Calculations with MACE-MPA-0 in MACE were run for ZrHfO4 (R-3m) to find the pressure giving a volume per atom of 11.030 Å³, within 0.010 Å³. Runs were limited to 0, 1.5, 3, 4.5 and 6 GPa, and the answer was sought among these settings only.

A first run was made at 0 GPa. It gave 11.160 Å³. So far the value had been too high. It is established that pressure lowers the volume per atom, so 3 GPa was chosen for the next run, and it gave 11.024 Å³. This was within the tolerance, and the search ended there. Interpolation between the runs placed the exact value of 11.030 Å³ at about 2.87 GPa.